# Finding a target maximum zone-centre phonon frequency without LO shift among crystals that contain tantalum

This search goes through 9 crystals that contain tantalum to find one with a maximum zone-centre phonon frequency without LO shift of 811.42 cm⁻¹ within 20.00 cm⁻¹. Candidates are calculated one by one using PBE in SIESTA.

For every candidate, the mean atomic mass is known beforehand and listed here.

```
candidate	structure	mean atomic mass (u)
Li2TaAsO6	R-3	37
TaCo3	Cu3Au type	89
ZrTaCN	P4/mmm	75
TaNbAg2O6	R-3	59
Li2TaSbO6	R-3	41
TaC	zinc blende	96
TaNb	CsCl type	137
TaNb2W	F-43m	138
TaAgRu2	Heusler	123
```

Earlier results for crystals that contain tantalum show that those with a higher mean atomic mass mostly have a lower maximum zone-centre phonon frequency without LO shift. We use this to guide the choice.

We start with TaNb, which gives 191.86 cm⁻¹. We are below the target. The next crystal, Li2TaSbO6, has a lower mean atomic mass (41 u) and gives 801.43 cm⁻¹. That matches the target within the tolerance, and the search ends with this crystal.